# Candidates from crystals that contain phosphorus for a given effective electron mass

Target: an effective electron mass of 0.366 mₑ, within 0.008 mₑ, for one of 13 crystals that contain phosphorus. Calculations are done one at a time with LDA in CP2K 2026.2. Structures used here were first relaxed at the r2SCAN level. Each candidate already has a calculated minimum direct gap. These are:

| candidate | minimum direct gap (eV) |
|---|---|
| Ga5InP6 (P3m1) | 0.74 |
| Al5As4P (R3m) | 1.94 |
| Al2Ga2InP5 (Imm2) | 1.33 |
| Al6Sb3As2P (Cm) | 0.57 |
| Mg2PCl (P-6m2) | 0.74 |
| CdP4 (P4_12_12) | 1.08 |
| ScAl2B5P8 (Cm) | 0.37 |
| Sc3Al3Ga2P8 (Cmm2) | 0.72 |
| Al7As5P2 (R3m) | 2.00 |
| Al3Ga2P5 (R3m) | 1.79 |
| Al8Sb6AsP (Amm2) | 0.72 |
| AlGa4P5 (R3m) | 1.59 |
| Al2BP3 (P3m1) | 0.99 |

Choice of candidate uses a trend from earlier results: among crystals that contain phosphorus, those with a larger minimum direct gap mostly have a larger effective electron mass.

1. Run 1 is Al3Ga2P5. Result: 0.342 mₑ.
2. The result is below target. Next comes Al5As4P, whose minimum direct gap is larger at 1.94 eV, and it gives 0.366 mₑ.

It meets the target of 0.366 mₑ. This is the crystal sought.